### Looking for a target minimum direct gap among crystals of space group P-62m

Using HSE06 in VASP 6.6.1, we calculate the minimum direct gap of 9 crystals of space group P-62m one by one until one comes within 0.1 eV of 1.2 eV. These calculations start from structures that had already been relaxed with PBEsol. The table below gives the mean atomic mass of each candidate, which is known beforehand.

| candidate | mean atomic mass (u) |
|---|---|
| Lu3Te3N | 131.67 |
| K5AgSe3 | 60.03 |
| BaLiP | 58.41 |
| K5AgTe3 | 76.24 |
| SrP | 59.30 |
| K5CuSe3 | 55.11 |
| K5NaSe3 | 50.60 |
| K5LiSe3 | 48.82 |
| K5AgS3 | 44.39 |

To choose among the candidates, we lean on earlier results for crystals of space group P-62m. In those, a higher mean atomic mass mostly came with a smaller minimum direct gap. First up is K5AgTe3, with a minimum direct gap of 2.0 eV. Too high, so the next candidate should have a higher mean atomic mass. We take Lu3Te3N (131.67 u) and get 1.2 eV. With 1.2 eV, Lu3Te3N is within range of 1.2 eV. The search needed two runs.